### Screening crystals of four elements by band gap

We calculate the band gap of 14 crystals of four elements with revPBE in FLEUR MaX-R8.1, one candidate at a time, until one comes within 0.1 eV of 0.7 eV. We started from structures that had been relaxed with PBEsol. For every candidate the mean atomic mass is known in advance, as shown here.

| candidate | structure | mean atomic mass (u) |
|---|---|---|
| In2NiAu4Sn | Pmm2 | 149 |
| ScAl2InO6 | R3 | 31 |
| TaNb2CN2 | Immm | 68 |
| Cu4AgAu3Sn4 | Amm2 | 119 |
| Zn2HgTe2S | P3m1 | 103 |
| ZrHfPb2O6 | Fm-3m | 78 |
| CsKB6H6 | F-43m | 17 |
| La2ScGaO6 | Fm-3m | 49 |
| Mg6P3BrCl2 | R32 | 32 |
| TiVSiGe | Pmm2 | 50 |
| Zr2Ta3CrN6 | P3m1 | 72 |
| Cd4Te2SeS | P3m1 | 102 |
| SrCaTi2O6 | Fm-3m | 32 |
| BaZrCl2O2 | P4mm | 55 |

Among crystals of four elements, a higher mean atomic mass has mostly gone with a smaller band gap in earlier results, and the search uses this to choose candidates.

For CsKB6H6, the first candidate, we get 4.7 eV. That is too high, so we move to a crystal with a higher mean atomic mass: Cu4AgAu3Sn4, at 119 u. It gives 0.0 eV. The last two results, joined by a straight line, point to a mean atomic mass near 104 u. Running Zn2HgTe2S, whose mean atomic mass of 103 u is the nearest among those left, gives 0.0 eV. The result is below the target. Next is ZrHfPb2O6, whose mean atomic mass is lower at 78 u, and it comes out at 2.5 eV. Drawing a straight line through the two latest results, we expect the target near a mean atomic mass of 96 u. The closest remaining candidate is Cd4Te2SeS (102 u), which gives 0.3 eV. Summary of the search: the results so far, together with the rule that steered it, place the wanted mean atomic mass between 78 u and 102 u. None of the candidates left untried falls within those bounds, so the search ends with no match. The closest value came from Cd4Te2SeS, at 0.3 eV.